Zr2CrB2 (P4/mbm): finding the biaxial strain in the (001) plane that gives a target volume per atom

To find the biaxial strain in the (001) plane at which Zr2CrB2 (P4/mbm) has a volume per atom of 13.325 Å³, within 0.030 Å³, a series of PBE calculations was run in the unnamed plane-wave code. Runs can be performed at 0, +1, +2 and +3 %, and at no settings in between.

At 0 %, the first calculation gives a value of 13.137 Å³.

At this point the result is too low. It is known that stretching a crystal usually gives it more volume. This points the search toward +2 %, where the value is 13.502 Å³.

From the last two runs, a linear estimate puts the target at about +1.0 %. The closest setting available is +1 %, and there the result is 13.318 Å³.

This is within the tolerance of the target, so the search ends here.